## A search over the strain along [001] under uniaxial stress for a desired volume per atom in Sn4Pb2Se3S3 (Pm)

The question considered here is which strain along [001] under uniaxial stress brings the volume per atom of Sn4Pb2Se3S3 (Pm) to 27.100 Å³, to within 0.010 Å³. It is answered by calculations in GPAW 26.7.0 with PBE. Runs were possible at -1.5, -1, -0.5 and 0 % only, and the discussion below is confined to these settings.

Beginning at −1 %, the first run returns 27.159 Å³. At −1.5 %, the calculation gives 27.099 Å³. This setting was selected because the preceding value was too high and because stretching a crystal usually gives it more volume.

This is sufficiently close to the target value of 27.100 Å³, and the search ends here. Between the runs, interpolation gives about −1.492 % as the setting at which the value would be exactly 27.100 Å³.